Using SevenNet-0 in SevenNet 0.13.0, we search for the shear strain between [11-20] and [1-100] at which the mean nearest-neighbour distance of EuZn2AsP (P3m1) equals 2.5952 Å within 0.0009 Å. The settings you can choose from are 0, +1.2, +2.4 and +3.6 %, and nothing in between can be run.

We start at 0 % and get 2.6074 Å. With +1.2 %, the next run gives 2.6011 Å. This is the only direction left, because the first run used the last setting at one end of the range and its value was too high.

Drawing a straight line through the last two results, we expect the target at about +2.3 %. We run at the closest available setting, +2.4 %, and get 2.5950 Å. That is close enough to the target of 2.5952 Å, and we stop after three runs.